Finding a specified band gap among crystals that contain gadolinium

The question is which of 14 crystals that contain gadolinium has a band gap of 3.36 eV, within 0.10 eV. We calculate the band gap for one candidate at a time, with PBE in VASP.

The table below lists the mean atomic mass of each candidate, which is already known.

\begin{tabular}{lrr}
\hline
candidate & structure & mean atomic mass (u) \\
\hline
GdGa2InO6 & Cm & 50.75 \\
GdCuAs2 & P4/nmm & 92.66 \\
GdScF6 & P-3m1 & 39.52 \\
GdBi & rock salt & 183.12 \\
GdYAs2 & R-3m & 99.00 \\
GdH3O3 & P6\_3/m & 29.75 \\
GdInN2 & R-3m & 75.02 \\
GdScO3 & P-3m1 & 50.04 \\
GdCuSb & P6\_3/mmc & 114.19 \\
GdTaO4 & P2/c & 67.03 \\
GdB6 & Pm-3m & 31.73 \\
LaGdTeO2 & P3m1 & 91.15 \\
Gd2YSbC & P4/mmm & 107.44 \\
Gd2SeO2 & P-3m1 & 85.09 \\
\hline
\end{tabular}

Earlier results for crystals that contain gadolinium show that those with a higher mean atomic mass mostly have a smaller band gap. This guides the choice of the next candidate.

We start with GdCuSb and obtain a band gap of 0.00 eV. The result is below the target. We therefore choose a candidate with a lower mean atomic mass, namely GdB6 (31.73 u), and obtain 0.00 eV. The value falls short of the target. A candidate with a lower mean atomic mass is GdH3O3 (29.75 u), and its result is 3.29 eV. Hence this crystal is the one we set out to find, and the search ends.